# Si (diamond): setting the volume per atom by way of the strain along [110] under uniaxial stress

For Si (diamond), where does the volume per atom hit 20.33 Å³, to within 0.01 Å³, as we vary the strain along [110] under uniaxial stress? We find out with r2SCAN in GPAW. Now, runs can be done at -0.8, 0, +0.8 and +1.6 %, but not at any other setting.

Beginning at 0 %, the result is 20.23 Å³. What we have so far is too low. Physics helps here: stretching a crystal usually gives it more volume. Following that, the next setting is +0.8 %, and it gives 20.32 Å³. That result is within the tolerance, and the search ends.